## Finding the shear strain between [001] and [110] that gives Ti2Pt2SiGe (P-4m2) a chosen minimum direct gap

The minimum direct gap of Ti2Pt2SiGe (P-4m2) is to be brought to 0.758 eV, within 0.020 eV, by choosing the shear strain between [001] and [110]. PBEsol calculations in VASP 6.6.1 are used. Calculations are available only at 0, +2.25, +4.5 and +6.75 %.

A first calculation at +4.5 % yields 0.710 eV. This falls short of the target. A second run is needed to find the direction. At 0 %, the value is 0.895 eV. The results at 0 % and +4.5 % lie on either side of the target. So +2.25 % is tried next. It gives 0.807 eV. The search ended without a suitable setting. The settings +2.25 % and +4.5 % are neighbours, and the target lies between their results. Neither result is within the tolerance. The closest is +4.5 %, with 0.710 eV. Linear interpolation places the target of 0.758 eV at about +3.4 %.